## Finding the biaxial strain in the (0001) plane that gives InAgAsCl (P3m1) a target in-plane stress

The question here is at which biaxial strain in the (0001) plane the in-plane stress of InAgAsCl (P3m1) reaches -1.8 GPa, within 0.2 GPa, and we answer it with r2SCAN calculations in the unnamed code. The calculations can only be carried out at -2, -1, +1 and +2 %, so the answer has to come from among these settings.

Starting from +2 %, the result is 1.6 GPa. Our current value is too high. Physics points the way here: more stretching needs more tensile stress. Following that, we moved to +1 % and obtained 0.8 GPa.

Fitting a straight line through the two most recent results gives about -2.2 %, and the nearest setting, -2 %, yields -1.7 GPa. The result is within the tolerance, which completes the search after three runs.